### Finding the share of Mo replaced by Cr that gives TiMoN2 (P-6) a target Young's modulus

The task is to find the share of Mo replaced by Cr that gives TiMoN2 (P-6) a Young's modulus of 333.06 GPa, to within 5.00 GPa. The runs use PET-OMat-S in UPET. Calculations are available only at the following settings: 0, 33.3, 66.7 and 100 %.

The search begins at 33.3 %, with a result of 323.82 GPa.

The result falls short of the target. A second run at 100 %, needed to find the direction, yields 302.14 GPa.

The linear estimate from the last two runs is about 5 %. We take 0 %, the nearest setting available, and obtain 348.00 GPa.

No setting meets the tolerance. The target of 333.06 GPa lies between the results for the neighbouring settings 0 % and 33.3 %, but neither is close enough. The nearer one is 33.3 %, with 323.82 GPa. A straight line between the two results reaches the target at about 21 %.